### The mean nearest-neighbour distance of TaN (WC type) as a function of biaxial strain in the (0001) plane

At what biaxial strain in the (0001) plane does TaN (WC type) attain a mean nearest-neighbour distance of 2.261 Å, to within 0.003 Å? Calculations with PBE in VASP 6.6.1 are used to answer this. Within this study, a crystal can be evaluated at -1.5, 0, +1.5 and +3 % only.

A first calculation is made at 0 % and returns 2.238 Å. So far the value is too low. It is known that stretching a crystal usually moves its atoms apart. The search therefore moves to +1.5 %, and the result is 2.252 Å. According to a linear estimate based on the last two runs, the target should be met at about +2.5 %. At +3 %, the nearest setting that can be used, the result is 2.268 Å. The settings +1.5 % and +3 % are neighbours, and the target of 2.261 Å lies between their results, but neither result is within the tolerance. The closer of the two is +3 %, with 2.268 Å. A linear interpolation between them reaches the target at about +2.3 %.